### Finding the biaxial strain in the (0001) plane that gives AlGa3O6 (R3) a chosen density

This section looks for the biaxial strain in the (0001) plane at which AlGa3O6 (R3) has a density of 5.87 g/cm³. A deviation of 0.02 g/cm³ is allowed. The calculations use LDA in SIESTA. We were limited to runs at -1.5, 0, +1.5 and +3 %.

The first run, at 0 %, gives 5.98 g/cm³. So far the result is too high. Since stretching a crystal usually lowers its density, the next setting should be +1.5 %. The run with +1.5 % gives 5.86 g/cm³. This is within the tolerance. The search is complete.